We looked for a crystal among 15 crystals of space group C2/c whose volume per atom is 13.63 Å³, with a tolerance of 0.70 Å³. Each candidate was calculated in turn with LDA in SIESTA. The known mean atomic mass values of the candidates are these:

```
candidate  mean atomic mass (u)
Ge3TeSe2                     84
Pb3TeSe2                    151
ZrTi2N3                      38
Ta2O5                        63
Pd3Ir                       128
PdP2                         56
Sc2InN3                      41
HfTi2N3                      53
Pb2SeS                      131
MgGeO3                       29
NaMgBO3                      18
SbO2                         51
Sn3TeSe2                    107
BiO2                         80
Mg3ZnO4                      25
```

Among crystals of space group C2/c, earlier results show that a larger volume per atom is mostly found where the mean atomic mass is higher. This guided our choice. We started with Ge3TeSe2, which gives 23.02 Å³. Since this is too high, the next candidate should have a lower mean atomic mass. We chose MgGeO3 (29 u) and got 10.69 Å³. A straight line through the last two results puts the target at a mean atomic mass of about 42 u. Of the candidates left, Sc2InN3 comes nearest (41 u), and it gives 11.43 Å³. From a straight line through the last two results, the target lies at a mean atomic mass of about 77 u. The nearest candidate left is BiO2, with 80 u, giving 13.99 Å³. So this is the crystal we were looking for.